On the choice of strain along [001] under uniaxial stress that gives Li3CuB4C4 (P2/m) a desired density

Calculations with PBE in GPAW are used to determine the strain along [001] under uniaxial stress at which Li3CuB4C4 (P2/m) attains a density of 2.987 g/cm³, to within 0.004 g/cm³. At our disposal are runs at the settings -1.5, 0, +1.5 and +3 % and at no others, and it is within this set that the answer has to be found.

We begin at 0 %, where the calculation gives 3.016 g/cm³. It is known that stretching a crystal usually lowers its density. With the current value too high, this fixes the side on which the search must continue, and the run with +3 % returned 2.967 g/cm³. The last two runs, joined by a straight line, suggest that the target is reached at about +1.8 %. We therefore take +1.5 %, the nearest setting, and obtain 2.988 g/cm³. That is close enough to 2.987 g/cm³, so no further run is needed.